Which of 12 films that contain gallium reaches a band gap of 1.31 eV, within 0.08 eV, is settled by calculation. With PBEsol in VASP, the candidates are treated one at a time. The following table gives, for each candidate, the mean nearest-neighbour distance obtained in earlier calculations.

| candidate | crystal structure | film | mean nearest-neighbour distance (Å) |
|---|---|---|---|
| Ga2InSb2As(100) | I-4m2 | 11.0 Å | 2.8093 |
| LaGaO3(001) | Pnma | 11.0 Å | 2.0347 |
| AlGaInN3(11-20) | P3m1 | 4.6 Å | 2.0593 |
| ScGa2InO6(10-10) | P-3m1 | 5.7 Å | 1.9434 |
| Ga2SbP(11-20) | P3m1 | 6.1 Å | 2.4087 |
| GaMo4S8(001) | F-43m | 4.8 Å | 2.3000 |
| MnGaCo2(110) | Heusler | 4.0 Å | 2.3770 |
| Al2GaP2N(100) | Imm2 | 5.4 Å | 2.1190 |
| AlGa4AsP4(100) | Imm2 | 3.9 Å | 2.2999 |
| AlGa4Sb5(11-20) | R3m | 6.5 Å | 2.6496 |
| Al3Ga2As3P2(11-20) | R3m | 4.0 Å | 2.3475 |
| GaP(10-10) | wurtzite | 16.6 Å | 2.3268 |

Within films that contain gallium, earlier results show a larger mean nearest-neighbour distance mostly paired with a smaller band gap, and this is what guides the choice here.

Starting with AlGa4Sb5(11-20), we find a band gap of 0.00 eV. Since the value is too low, the next candidate is GaP(10-10), with a smaller mean nearest-neighbour distance of 2.3268 Å. Its result is 1.29 eV. Since the result is within the tolerance, the search has found its crystal.